# Finding a target minimum direct gap among crystals that contain tungsten

Among 11 crystals that contain tungsten, one with a minimum direct gap of 1.36 eV, within 0.02 eV, was sought. Each candidate was calculated in turn with rVV10 in the unnamed code.

Values of the formation energy were available from earlier calculations for all candidates. They are collected in the table below.

```
candidate  structure  formation energy (eV/atom)
W2SeS3          P3m1                     -0.7826
WMoTe4            Cm                     -0.0740
WMoSe4         P-6m2                     -0.5269
W3MoO8         P-6m2                     -2.0170
W4Te7Se         P3m1                     -0.0208
WMoSe3S         P3m1                     -0.6148
WMoTe4          C2/m                     -0.0775
W3MoS8         P-6m2                     -0.9176
W3MoSe8        P-6m2                     -0.4933
WMoTe4         P-3m1                     -0.0761
W3MoTe8        P-6m2                     -0.0244
```

Earlier results for crystals that contain tungsten showed that those with a higher formation energy mostly had a smaller minimum direct gap. This guided the choice of candidates.

The search started from W3MoSe8, which gave 1.14 eV.

The result was below the target, and the next candidate was chosen with a lower formation energy. This was W3MoS8 (-0.9176 eV/atom), which gave 1.36 eV.

With this, the crystal matching 1.36 eV had been found, after two runs.